Calculations with rigid-ion Morse, run in LAMMPS 22 Jul 2025, were set up to find the biaxial strain in the (0001) plane at which the volume per atom of ZnNi3O4 (R-3m) reached 8.910 Å³, give or take 0.020 Å³. Only a fixed set of settings was available for the simulations: -2, -1, 0, +1 and +2 %.

At 0 %, the starting point, the result was 9.159 Å³.

With the current value too high, the search drew on a basic fact: stretching a crystal usually gives it more volume. Following it, the next run was made at -2 % and gave 8.911 Å³. This result fell within the tolerance, so no further runs were needed. In all, the search took two runs.